For ZrO2 (P4_2/nmc), the task is to tune the strain along [001] under uniaxial stress until the density is 6.033 g/cm³, within 0.007 g/cm³. Each setting is calculated with PBEsol in SIESTA. The setup allows runs at -1, 0, +1 and +2 % only, and nothing in between.

The first run, at 0 %, gives 6.123 g/cm³. Our current value was too high. Physics helps here: stretching a crystal usually lowers its density. That fixes the side of the next setting, +2 %, and the run there gave 6.029 g/cm³. This result is inside the tolerance, so the search is complete.